Finding the biaxial strain in the (001) plane that gives Sc3AlGaN5 (I4mm) the strain normal to the plane we want

We run VASP with r2SCAN on Sc3AlGaN5 (I4mm) and change the biaxial strain in the (001) plane until the strain normal to the plane lands on 0.53 %, within 0.10 %. Here the calculations cover -1.5, -0.75, +0.75 and +1.5 % and no other settings.

Our first try is at -1.5 %, and it comes out at 1.11 %.

Right now we are too high. Here the physics helps: a crystal that is stretched in a plane usually gets thinner across it. That points us to -0.75 %, which gives 0.54 %. We now hit 0.53 % within the tolerance, which finishes the search after two runs.